## Pressure as a control on the lattice parameter a of AlCuRuW (Pmmm)

Using r2SCAN in VASP, we searched for the pressure giving a lattice parameter a of 2.961 Å for AlCuRuW (Pmmm), to within 0.001 Å. The search was limited to the settings for which runs were possible, namely 0, 2.5, 5 and 7.5 GPa.

We started at 0 GPa, which gave 2.969 Å. 5 GPa came next and gave 2.953 Å. It was chosen because the value had been too high and pressure usually shortens the lattice parameters.

A linear estimate from the last two runs put the target near 2.5 GPa, so we ran at 2.5 GPa, the closest setting available. It gave 2.961 Å. It was within the tolerance, so the search stopped there.